Find, among 9 crystals of three elements, one with an effective electron mass of 0.33 mₑ within 0.02 mₑ. Each candidate is calculated in turn with revPBE+D3(BJ) in GPAW.

Below, band gap for each candidate, taken from earlier calculations.

```
candidate  structure  band gap (eV)
Al2GaAs3        P3m1            1.3
Cs2ClF          R-3m            5.2
Al2GaSb3        P3m1            0.7
MgHgS2         P-4m2            1.4
Al2SeS         P-6m2            1.2
RbLuS2          R-3m            2.3
In2SeS         P-6m2            0.5
Al2GaP3         P3m1            1.6
CsLuS2          R-3m            2.1
```

Earlier results for crystals of three elements show band gap and effective electron mass mostly rising together: a larger band gap, a larger effective electron mass. The next candidate is chosen accordingly.

1. First, Al2GaSb3. Its effective electron mass comes out as 0.07 mₑ.
2. The result is below the target, so we move to a larger band gap and take CsLuS2, at 2.1 eV. Result: 0.44 mₑ.
3. A linear estimate places the target at about 1.7 eV in band gap. Of the remaining crystals, Al2GaP3 (1.6 eV) is nearest. Result: 0.34 mₑ.

This is the crystal sought, found after three runs.